**Searching among crystals with the fluorite structure for a target density**

Using rev-vdW-DF2 in VASP 6.6.1, we compute the density of 8 crystals with the fluorite structure one by one until a candidate reaches 3.9 g/cm³ within 0.1 g/cm³.

The candidates and their known mean atomic mass are as follows.

```
candidate  mean atomic mass (u)
FeCl2                     42.25
AuPd2                    136.60
HgCl2                     90.50
MnCl2                     41.95
SnCl2                     63.20
CuN2                      30.52
GeF2                      36.88
HfSi2                     78.22
```

For crystals with the fluorite structure, a higher mean atomic mass mostly goes with a higher density in earlier results. We use this trend to choose the next candidate. For HgCl2, the first candidate, the calculation gives 6.2 g/cm³. The result lies above the target, which points to SnCl2 with its lower mean atomic mass of 63.20 u. It yields 3.8 g/cm³. This crystal fulfils the criterion, which concludes the search.